We search 13 crystals that contain arsenic for a volume per atom of 28.3 Å³, with a tolerance of 0.7 Å³. Candidates are calculated one by one using r2SCAN in the unnamed code. The following table gives the known mean atomic mass for each candidate.

| candidate | structure | mean atomic mass (u) |
|---|---|---|
| In4SbAsP2 | Amm2 | 89.7 |
| CsRb4Ca2As3 | I4/mmm | 78.0 |
| Al2GaAsN2 | Imm2 | 37.8 |
| In3AsP2 | P3m1 | 80.2 |
| Tl3AsSe3 | R3m | 132.1 |
| CdSnAs2 | I-42d | 95.2 |
| B5As2PN2 | R3m | 26.3 |
| Al5GaAs6 | P31m | 54.5 |
| AlInAsN | Pmm2 | 57.7 |
| AlB5As2P4 | Cm | 29.6 |
| Ga2InBAs4 | P3m1 | 70.6 |
| AlIn4As5 | R3m | 86.1 |
| CuGe2As3 | Cc | 72.3 |

Earlier results for crystals that contain arsenic show that those with a higher mean atomic mass mostly have a larger volume per atom. This guides the choice of the next candidate.

For Tl3AsSe3, the first candidate, the calculation gives 30.1 Å³. This is too high, so the next candidate has a lower mean atomic mass: In4SbAsP2, with 89.7 u. It gives 28.7 Å³. The result matches the target of 28.3 Å³, so this is the crystal sought. The search ends after two runs.